**A search among crystals of 5 elements for a given minimum direct gap**

This search looks among 13 crystals of 5 elements for one with a minimum direct gap of 3.73 eV, within 0.10 eV. Candidates are calculated one by one with PBEsol in SIESTA. The mean atomic mass is known for all candidates. It is listed below.

| candidate | structure | mean atomic mass (u) |
|---|---|---|
| Ba4Zr2SnPbO12 | I4/mmm | 62.5 |
| Li2SeC2SN2 | Pm | 22.1 |
| SrLaNbZnO6 | F-43m | 48.1 |
| CaTiSnPbO6 | F-43m | 51.0 |
| KCaCO3F | P-6m2 | 22.6 |
| Ag2SeC2SN2 | Pm | 47.4 |
| NaHfTiBiO6 | F-43m | 55.4 |
| Ba4ZrTiSn2O12 | I4/mmm | 55.9 |
| LiHfTiBiO6 | F-43m | 53.8 |
| KNaTaNbO6 | Pmmm | 43.2 |
| LaScTaNbO8 | P2 | 48.8 |
| HfCu2HgSeS3 | Cm | 85.2 |
| Cs4H4Se3SO16 | P1 | 37.9 |

Among crystals of 5 elements, a higher mean atomic mass mostly goes with a smaller minimum direct gap. This follows from earlier results and guides the search. First, LiHfTiBiO6 is calculated. The result is 1.19 eV. The result is below the target. The next choice is Li2SeC2SN2, with a lower mean atomic mass of 22.1 u. It gives 4.21 eV. Joining the last two results by a straight line points to a mean atomic mass near 27.1 u. KCaCO3F is nearest among those left, with 22.6 u, and gives 4.56 eV. Against the rule of thumb, KCaCO3F gives a value further from the target. The mean atomic mass does not tell the whole story. We continue. Since the value is too high, we move to a higher mean atomic mass. The candidate is Cs4H4Se3SO16 (37.9 u), which gives 3.72 eV. This crystal is the one we looked for. The search ends here.